## Crystals that contain tungsten: screening for a given density of states near the Fermi level

Which of these 10 crystals that contain tungsten has a density of states near the Fermi level of 0.352 states/eV per atom, within 0.030 states/eV per atom? I calculated the density of states near the Fermi level with PBEsol in Quantum ESPRESSO, one candidate at a time. Structure relaxation was done earlier with LDA, and I kept those structures here. Known mean atomic mass of the candidates:

```
candidate         mean atomic mass (u)
TaCuWMo3 (R3m)                  119.36
WMoN2 (Pmm2)                     76.95
TaCuIr3W (R3m)                  167.50
TaCuRh3W (R3m)                  122.84
HfVW2N2 (P4mm)                  104.19
WC (zinc blende)                 97.93
Sr2NbWO6 (P4/m)                  54.80
HfCrW2N2 (P4mm)                 104.36
WMoN2 (P6_3/mmc)                 76.95
TaNi3CuW (R3m)                  100.74
```

In earlier results for crystals that contain tungsten, the density of states near the Fermi level is mostly higher when the mean atomic mass is higher. This trend guides the choice.

For WC, the first one I calculated, the density of states near the Fermi level is 0.478 states/eV per atom. To bring the value down I chose WMoN2 (P6_3/mmc), with a lower mean atomic mass (76.95 u). It gives 0.336 states/eV per atom. This crystal is the match, and the search is finished after two runs.